Finding the share of Hf replaced by Ti that gives ZrHf3O8 (I-42m) a chosen band gap

The question is at which share of Hf replaced by Ti the band gap of ZrHf3O8 (I-42m) reaches 5.0 eV, within 0.1 eV. Calculations with r2SCAN in VASP answer it. Values can be obtained at 0, 33.3, 66.7 and 100 %, but not in between.

Starting at 33.3 %, the value is 3.8 eV.

This is below the target. A second run, at 0 %, is needed to find the direction. It gives 5.0 eV.

The result is close enough to the target. The search took two runs.